### Finding a target transverse speed of sound among crystals of space group R-3m

The runs below search 15 crystals of space group R-3m for one whose transverse speed of sound is 2.45 km/s, allowing 0.09 km/s either way. Each run covers one candidate and uses MACE-MPA-0 in MACE.

The following table shows the mean atomic mass of all candidates, known in advance.

| candidate | mean atomic mass (u) |
|---|---|
| LiMnS2 | 31.50 |
| Ga2AsP | 61.34 |
| Y2In3N5 | 59.23 |
| Y4AlN5 | 45.26 |
| Ca3Li3CdPb | 57.58 |
| Ge3Sn3P8 | 58.70 |
| Li4AlAgAu2 | 69.57 |
| CoNiCu2 | 61.18 |
| CaNiO2 | 32.69 |
| Zr2HfSiO8 | 43.08 |
| Ti3N2 | 34.32 |
| AlAuO2 | 63.99 |
| Pt3Ru2 | 157.48 |
| Ta2V2WC5 | 70.77 |
| HoScSb2 | 113.35 |

Within crystals of space group R-3m, previous results show an opposite trend between the two properties: as the mean atomic mass increases, the transverse speed of sound mostly decreases. The next candidate is chosen with this in mind.

First, Y2In3N5 is calculated. Its transverse speed of sound is 3.25 km/s.

That is above the target. The next candidate therefore has a higher mean atomic mass: Ta2V2WC5, at 70.77 u, which gives 3.83 km/s.

With Ta2V2WC5, the result went the wrong way. This shows that the mean atomic mass is not the only factor, and the search continues from here. To bring the result down, the search picks a crystal with a higher mean atomic mass: HoScSb2 (113.35 u). It gives 2.39 km/s.

The search stops here, since this crystal is the one that was looked for.